The search concerns 12 selenium vacancies, of which one with a defect formation energy of 2.076 eV (within 0.090 eV) is wanted. Each defect formation energy is calculated separately with PBE+D3(BJ) in VASP. The table below lists the maximum shift of a host atom of the candidates as known from earlier calculations.

```
candidate    crystal structure                                                                                 defect  max. shift of a host atom (Å)
Sb4Se3SI4                   Pm                                             Se vacancy (site 2 of 3), cell of 23 atoms                            0.5
Mo4TeSe4S3                  Cm                                             Se vacancy (site 4 of 4), cell of 23 atoms                            0.0
Pt4Te2Se3S3                 Pm                                             Se vacancy (site 2 of 3), cell of 23 atoms                            0.1
ZrHfSe4                  P-3m1  Se vacancy (next to 3 Hf), +1.5% biaxial strain in the (0001) plane, cell of 23 atoms                            0.1
ZrSnSeS3                  P3m1                                                           Se vacancy, cell of 23 atoms                            0.1
NbMoSe4                  P-3m1                                             Se vacancy (site 1 of 4), cell of 35 atoms                            0.2
Sb8Se5S7                    Pm                                             Se vacancy (site 3 of 5), cell of 39 atoms                            0.6
HfSnSe3S                  P3m1                                             Se vacancy (site 3 of 3), cell of 23 atoms                            0.1
BiSb3Te3Se3                R3m                                            Se vacancy (next to 6 Sb), cell of 29 atoms                            0.3
HfSnSe2S2                 P3m1  Se vacancy (next to 3 Sn), −3.6% biaxial strain in the (0001) plane, cell of 23 atoms                            0.6
ZrHf2Se6                 P-3m1                                             Se vacancy (site 1 of 3), cell of 35 atoms                            0.1
BiSbSe2                   P3m1                                             Se vacancy (site 4 of 6), cell of 35 atoms                            0.2
```

Earlier results for selenium vacancies indicate that a larger maximum shift of a host atom mostly comes with a lower defect formation energy, and the candidates are chosen with this in mind.

The search starts with the Se vacancy in ZrSnSeS3, giving 3.412 eV. Since the target has been exceeded, the Se vacancy in BiSb3Te3Se3 is chosen for its larger maximum shift of a host atom of 0.3 Å, and it gives 2.050 eV. The target value of 2.076 eV is reached with this crystal, after two runs in total.